To find which of 12 crystals of space group R-3m that contain fluorine has a band gap of 6.63 eV within 0.20 eV, we run PBE calculations in Elk, one candidate at a time. The geometries were taken from an earlier relaxation carried out with PBEsol.

For guidance, the table below gives the known mean atomic mass of every candidate.

| candidate | mean atomic mass (u) |
|---|---|
| Cd2PF | 68.70 |
| NaInF4 | 35.63 |
| NaHF2 | 15.50 |
| BaCdF4 | 54.29 |
| KYF4 | 34.00 |
| NaScF4 | 23.99 |
| CsYF4 | 49.63 |
| BaCaF4 | 42.23 |
| NaYF4 | 31.31 |
| CsIF2 | 74.45 |
| RbIF2 | 62.59 |
| AgHF2 | 36.72 |

For crystals of space group R-3m that contain fluorine, a higher mean atomic mass has mostly gone along with a smaller band gap in earlier results. That trend guides which candidate to try. We begin with CsIF2, whose band gap comes out as 2.51 eV. Too low, so a lower mean atomic mass is called for. The next choice is BaCaF4, at 42.23 u, and it yields 6.64 eV. So this crystal is the one sought, found in two runs.